A target density among crystals that contain rhodium

I searched 10 crystals that contain rhodium for a density of 4.47 g/cm³, allowing 0.20 g/cm³ either way, calculating one candidate at a time with r2SCAN in GPAW.

The table below gives the known mean atomic mass of every candidate.

| candidate | mean atomic mass (u) |
|---|---|
| CuRh2Sn (Heusler) | 97.0 |
| Rh3Si2Se2 (R-3m) | 74.7 |
| Pd3Rh5W (Imm2) | 113.1 |
| CdRh2O4 (spinel) | 54.6 |
| CeRh3B (Pm-3m) | 91.9 |
| TiRhAs (half-Heusler) | 75.2 |
| Rh2IrSn (I4/mmm) | 129.2 |
| Al6CoRhRu4 (P4mm) | 60.7 |
| NbRh (Pmma) | 97.9 |
| Li2AlRh (F-43m) | 35.9 |

Earlier results show that, among crystals that contain rhodium, a higher mean atomic mass mostly goes with a higher density. This guided which candidate I tried next.

The search began with TiRhAs, which gave a density of 7.42 g/cm³. The value lies above the target, so I went on to CdRh2O4, whose mean atomic mass is lower (54.6 u). It gave 7.37 g/cm³. The result was above the target, so the next run was Li2AlRh, with its lower mean atomic mass of 35.9 u. It gave 4.48 g/cm³. The value is close enough to 4.47 g/cm³, so this crystal is the one I wanted, found after three runs.